### Band gap across crystals of space group R3

I used PBEsol in VASP 6.6.1 to find which of 9 crystals of space group R3 reaches a band gap of 1.44 eV. The tolerance was 0.06 eV, and each run covered one candidate.

I looked up the mean nearest-neighbour distance for each candidate in earlier calculations. The table below lists them.

| candidate | mean nearest-neighbour distance (Å) |
|---|---|
| MgZn5Se6 | 2.4518 |
| ZnCdGeSnO6 | 1.9756 |
| KLiTaNbSe6 | 2.5354 |
| LiNbAgBiO6 | 2.0372 |
| Ca3Ga3GeSn2H3 | 2.1120 |
| NiRu3Si4 | 2.3836 |
| LuAl4In3O12 | 1.9369 |
| Nb3AlPtMo3 | 2.5747 |
| LiCuBi2S6 | 2.4389 |

Among crystals of space group R3, a larger mean nearest-neighbour distance mostly goes with a smaller band gap. That is what earlier results show. It guided my choice here.

LiCuBi2S6 came first. Its band gap is 0.00 eV. That is too low. So the next candidate has a smaller mean nearest-neighbour distance: LiNbAgBiO6, at 2.0372 Å. It gives 0.28 eV. The value is too low. Next came LuAl4In3O12, with a smaller mean nearest-neighbour distance of 1.9369 Å. That gives 2.66 eV. A straight line through the last two points suggests a mean nearest-neighbour distance of about 1.9883 Å. So I took ZnCdGeSnO6, at 1.9756 Å, the closest remaining match. That gives 1.46 eV. ZnCdGeSnO6 meets the target with 1.46 eV. That took four runs.